Target: a mean nearest-neighbour distance of 2.188 Å for HfNb4C2N3 (R3m), within 0.001 Å. The pressure is varied, and each run is calculated with PBEsol in VASP. Results can be obtained for 0, 4, 8 and 16 GPa, but not for intermediate or other settings.

We start at 0 GPa and obtain 2.200 Å. Because pressure usually brings the atoms closer together, a value that is too high points to the next setting, 4 GPa. It gives 2.191 Å. Continuing in the same direction, a run at 8 GPa gives 2.184 Å. The target of 2.188 Å lies between the results for 4 GPa and 8 GPa, which are neighbouring settings, yet neither result is within tolerance. The search ends without a match. The nearest result, 2.191 Å, comes from 4 GPa. Linear interpolation places the target at about 5.7 GPa.